**Finding the biaxial strain in the (0001) plane at which Cu (hcp) reached a chosen mean nearest-neighbour distance**

For Cu (hcp), we looked for the biaxial strain in the (0001) plane at which the mean nearest-neighbour distance was 2.5479 Å, give or take 0.0010 Å. We ran ADP in LAMMPS at one setting after another. We could only run calculations at 0, +1.5, +3 and +4.5 %, so we limited the search to these settings.

The first run, at 0 %, gave 2.5513 Å. We had started at one end of the range, and the result there was already too high. Because no setting lay further out on that side, the search could only continue in the other direction. The next run used +1.5 % and returned 2.5441 Å. The search finished with no match. Between the neighbouring settings 0 % and +1.5 % the result passed through the target of 2.5479 Å, but neither run came within the tolerance. The closer of the two was 0 %, which gave 2.5513 Å. A straight line through both results reached the target at about +0.7 %.